## La2ScFeO6 (P4/mmm): solving for the pressure that yields a given mean nearest-neighbour distance

The question here is at which pressure the mean nearest-neighbour distance of La2ScFeO6 (P4/mmm) reaches 2.093 Å, within 0.003 Å. We answer it with PET-OMat-S calculations in UPET. You can choose from 0, 3, 6 and 9 GPa. Other settings cannot be run.

To begin, we calculate at 9 GPa. The result is 2.082 Å.

So far the value is too low, and pressure usually brings the atoms closer together. That points to 6 GPa as the next setting, and it gives 2.094 Å.

This meets the target within the tolerance. The search took two runs in total.

Interpolated between runs, the setting for exactly 2.093 Å comes to about 6.25 GPa.